### Films that contain titanium: selection by net spin moment per atom

Which of 12 films that contain titanium has a net spin moment per atom of 0.547 μB, within 0.020 μB? The net spin moment per atom is calculated with PBE in VASP, one candidate at a time. Before these calculations, the structures were relaxed with PBEsol, which is not the method used here.

For each candidate, previous calculations provide the density of states near the Fermi level, as shown below.

| candidate | crystal structure | film | DOS within 0.2 eV of the Fermi level (states/eV per atom) |
|---|---|---|---|
| LuTi2Ge2Sb(100) | – | 7 Å, Lu at the surface | 0.809 |
| Ti3Se2O4(110) | – | 8 Å, Se at the surface | 0.587 |
| Ti9Ga2In(0001) | – | 7 Å, Ga at the surface | 1.424 |
| Hf2Ti9In(0001) | – | 7 Å, Hf at the surface | 1.677 |
| Ti5Al3Rh2(110) | – | 10 Å, Rh at the surface | 0.988 |
| Ti2ZnAl(110) | – | 9 Å, Al at the surface | 0.843 |
| TiMnSb2(11-20) | – | 8 Å, Ti at the surface | 0.822 |
| Ti9InSn2(0001) | – | 7 Å, Sn at the surface | 1.268 |
| TiAu(110) | Pmma | 7.3 Å | 1.014 |
| Ti5Al3Cu2(110) | – | 10 Å, Cu at the surface | 1.062 |
| KTiSe2(11-20) | R3m | 5.6 Å | 0.352 |
| Ti3Au2Pt(110) | – | 7 Å, Pt at the surface | 1.115 |

Previous calculations on films that contain titanium show a tendency for the net spin moment per atom to be larger when the density of states near the Fermi level is higher, and this informs the selection.

1. Starting with Ti5Al3Rh2(110), the result is 0.270 μB.
2. This is too low, so a crystal with a higher density of states near the Fermi level is taken next: Ti9Ga2In(0001), whose density of states near the Fermi level is 1.424 states/eV per atom. It gives 0.537 μB.

This crystal is the one sought, and the search ends here.